## A search of crystals of three elements for a specified longitudinal speed of sound

Using PET-MAD-S 1.6 in UPET, we compute the longitudinal speed of sound of 10 crystals of three elements one by one until a candidate reaches 5.560 km/s within 0.200 km/s. The candidates and their known mean atomic mass are as follows.

| candidate | mean atomic mass (u) |
|---|---|
| In4AsP3 (P-43m) | 78.39 |
| V2SeS (P-6m2) | 53.23 |
| Si3Pb3N8 (R-3m) | 58.42 |
| CuAgCl2 (P4/mmm) | 60.58 |
| Si4SnC5 (I-4) | 29.11 |
| TiTaN2 (P-6m2) | 64.21 |
| Nb5MoN6 (P-31m) | 53.71 |
| HfSiS (P4/nmm) | 79.55 |
| GaIn2Bi3 (Imm2) | 154.38 |
| ZnCd2Te3 (I-4m2) | 112.17 |

The choice of candidates follows a trend seen in earlier results for crystals of three elements. In these, a higher mean atomic mass usually comes with a lower longitudinal speed of sound. We start with GaIn2Bi3 and obtain a longitudinal speed of sound of 2.925 km/s. A lower mean atomic mass should raise the result, so we calculate ZnCd2Te3, with 112.17 u, and find 3.317 km/s. The result lies below the target, which points to HfSiS with its lower mean atomic mass of 79.55 u. It yields 5.662 km/s. This crystal is therefore the one we look for, and the search ends.